# Pressure and the maximum zone-centre phonon frequency without LO shift of CoSi2 (fluorite)

We seek the pressure at which CoSi2 (fluorite) has a maximum zone-centre phonon frequency without LO shift of 394 cm⁻¹, within 2 cm⁻¹. The answer comes from r2SCAN calculations in GPAW. Only the settings 0, 5, 10 and 15 GPa are available for runs.

At 5 GPa, the first run yields 364 cm⁻¹.

The value is too low. A single run gives no direction, so we try 10 GPa. The result is 379 cm⁻¹.

The last two runs suggest, on a straight line, about 15.0 GPa. So the next run is at 15 GPa, the nearest setting. It gives 393 cm⁻¹.

This is within the tolerance, and the search ends.